We screened 13 crystals that contain nickel for a mean nearest-neighbour distance of 2.517 Å, within 0.010 Å, by calculating one candidate at a time with PET-OMat-S in UPET. The mean atomic mass, already known for every candidate, is listed in the following table.

| candidate | structure | mean atomic mass (u) |
|---|---|---|
| Ni3PtGe4 | R3 | 82.7 |
| GdCo2Ni3 | Cmmm | 75.2 |
| Ni2AsP | C2/m | 55.8 |
| Fe2Ni2Pt5Si | P4/mmm | 123.3 |
| Fe2Co3Ni3 | Fmmm | 58.1 |
| PrNi2Si2 | I4/mmm | 62.9 |
| Ga4NiIr3 | Im-3m | 114.3 |
| Ni2Cu5 | R-3m | 62.2 |
| CoNiRu2Si8 | P2/m | 45.4 |
| Al2Ni | antifluorite | 37.6 |
| MnFe2CoNi2 | P2/m | 57.2 |
| GdCo3Ni2 | P6/mmm | 75.2 |
| CoNi2PdB4 | Pm | 40.7 |

The selection relied on a trend observed earlier for crystals that contain nickel: where the mean atomic mass was higher, the mean nearest-neighbour distance was mostly larger as well.

1. For Al2Ni, calculated first, the mean nearest-neighbour distance came out as 2.458 Å.
2. The value lay below the target, and the search moved to a higher mean atomic mass. The candidate CoNiRu2Si8, with a mean atomic mass of 45.4 u, gave 2.349 Å.
3. The calculation for CoNiRu2Si8 departed from the rule of thumb and moved the result away from the target, showing that more than the mean atomic mass mattered. We continued the search. As the result was too low, GdCo2Ni3 followed, with a higher mean atomic mass of 75.2 u. It gave 2.488 Å.
4. Drawing a straight line through the last two results gave an estimated mean atomic mass of about 81.4 u. The closest remaining candidate was Ni3PtGe4, with 82.7 u, which gave 2.515 Å.

The search among crystals ended here, as this candidate matched the target within the tolerance.